Effective electron mass among crystals that contain carbon

For 14 crystals that contain carbon, the effective electron mass is not yet known. The crystal that reaches 0.39 mₑ, within 0.02 mₑ, is located by calculating the candidates successively with r2SCAN in VASP.

The band gap of each candidate, known from earlier calculations, is listed in the table below.

```
candidate  structure  band gap (eV)
Cd4CF4        I4/mmm           1.67
BaCO3            R3m           5.14
K2PdC2         P-3m1           1.54
Ca3MgC4N8       R-3m           4.00
InSiCN          P3m1           1.93
In2H2C         I-4m2           0.79
Cd2HgC3N6       C2/m           1.63
Si3SnC4         Amm2           1.14
Al2CO           R-3m           1.22
Si7PbC8        F-43m           1.83
NaCNO            R3m           5.00
SiGe4SnC6         Cm           1.54
GeCO4            I-4           5.34
Si5SnC6           R3           2.74
```

For crystals that contain carbon, previous results indicate that the effective electron mass is mostly larger where the band gap is larger. The choice of the next candidate is based on this trend.

InSiCN is calculated first and gives 0.23 mₑ. A larger band gap is called for, as the last value was too low. For Si5SnC6, with a band gap of 2.74 eV, the calculation gives 0.38 mₑ. This crystal therefore meets the requirement, and the search ends.